A wanted electron affinity for ZnCdO2 (P3m1): finding the right thickness of a film with (11-20) faces

For ZnCdO2 (P3m1), an electron affinity of 4.724 eV is wanted, with a tolerance of 0.020 eV. The thickness of a film with (11-20) faces is changed from run to run, and the electron affinity is calculated each time with PBEsol in VASP 6.6.1. The choice of settings is limited, since a run can be set up only at 5.1, 6.8, 8.4 and 10.1 Å.

To begin with, a calculation is made at 10.1 Å. It gives 5.125 eV. A value that is too high was found at the first setting, which lies at the edge of the available range. All remaining candidates are on one side of it. 8.4 Å is therefore chosen, and the result is 5.027 eV. The direction of the last step was correct, but a larger change is needed. The calculation is therefore repeated at 6.8 Å, and 4.966 eV is found. Since the last step was in the right direction but too short, the next run is made at 5.1 Å, further along. It gives 4.713 eV. The target is therefore met within the tolerance, and the search ends here after four runs.